This search runs through 12 films that contain silicon one at a time, calculating the ionisation energy with PBE in Quantum ESPRESSO, until one gives 4.43 eV within 0.10 eV. Previous calculations provide the following band gap for the candidates.

| candidate | crystal structure | film | band gap (eV) |
|---|---|---|---|
| LaTaSi2O8(100) | I-4m2 | 10.4 Å | 2.9 |
| SiGeSn2(001) | C2/m | 15.0 Å, H-capped | 0.2 |
| SiGe5(100) | I-4m2 | 4.0 Å, H-capped | 1.8 |
| Si2SO3(100) | – | 8 Å, S at the surface | 0.7 |
| SiGeO4(001) | P2_1 | 7.1 Å | 2.7 |
| HfSiO4(110) | F-43m | 11.7 Å | 0.8 |
| SnSiO4(100) | I-4 | 8.0 Å | 3.0 |
| Si4SeO7(010) | – | 9 Å, Se at the surface | 0.7 |
| SiGeSn(010) | Cm | 6.3 Å, H-capped | 1.3 |
| SiC(110) | zinc blende | 12.3 Å, H-capped | 1.8 |
| Ge2SiN4(010) | P2_1/m | 7.6 Å | 0.9 |
| MgSiO3(0001) | R-3 | 9.2 Å | 3.9 |

The search is guided by earlier results for films that contain silicon, in which a larger band gap mostly came with a higher ionisation energy.

First, HfSiO4(110) is calculated. Result: 5.49 eV.

Too high. A crystal with a smaller band gap is chosen, SiGeSn2(001) (0.2 eV), and gives 4.43 eV.

The search ends with this crystal.